# Band gap of Li4NCl (R-3m) as a function of biaxial strain in the (0001) plane

The search determines the biaxial strain in the (0001) plane at which the band gap of Li4NCl (R-3m) reaches 1.87 eV to within 0.01 eV, using rev-vdW-DF2 calculations in CP2K. The runs are restricted to -1, -0.5, 0, +0.5 and +1 %.

Initially, at 0 %, the value is 1.82 eV. The result falls short of the target, and a single run fixes no direction, so a trial at +0.5 % is made, giving 1.80 eV. A linear estimate places the target at about −1.25 %. The run at the nearest setting, −1 %, yields 1.87 eV. This meets the target within the tolerance and concludes the search.